Finding the strain along [001] under uniaxial stress that gives LaMnGe (P4/nmm) a chosen magnetocrystalline anisotropy energy

Suppose we need the magnetocrystalline anisotropy energy of LaMnGe (P4/nmm) to be 0.235 meV/atom, within 0.002 meV/atom. We find the strain along [001] under uniaxial stress that achieves this by calculating with PBEsol in the unnamed plane-wave code at one setting after another. The calculations can only be run at the following settings: -2, -1, 0, +1 and +2 %.

Our first calculation is at +2 %. The result is 0.204 meV/atom. With the starting setting at one extreme and its result too low, the remaining options all lay in one direction. Following that direction, +1 % was run next and gave 0.209 meV/atom. We are closer but not there yet. Continuing in the same direction to 0 %, we find 0.216 meV/atom. Drawing a straight line through the last two results, we expect the target near -2.7 %. We take the closest setting we can, -2 %, and get 0.234 meV/atom. This meets the target: at -2 %, the value is 0.234 meV/atom. The search took four runs.